Tuning the density of TiSnTeS3 (P3m1) by biaxial strain in the (0001) plane

Using LDA in CP2K, we search for the biaxial strain in the (0001) plane that gives TiSnTeS3 (P3m1) a density of 4.976 g/cm³, within 0.005 g/cm³. Calculations were possible only at -0.5, 0, +0.5 and +1 %.

At 0 %, the first calculation gives 4.945 g/cm³.

The value so far is too low. Since stretching a crystal usually lowers its density, the next setting should lie on the side that corrects this, so we try -0.5 %, which gives 4.977 g/cm³.

This run, at -0.5 %, gives 4.977 g/cm³ and meets the target, so we stop after two runs.

To hit 4.976 g/cm³ exactly, interpolation between the runs suggests about -0.484 %.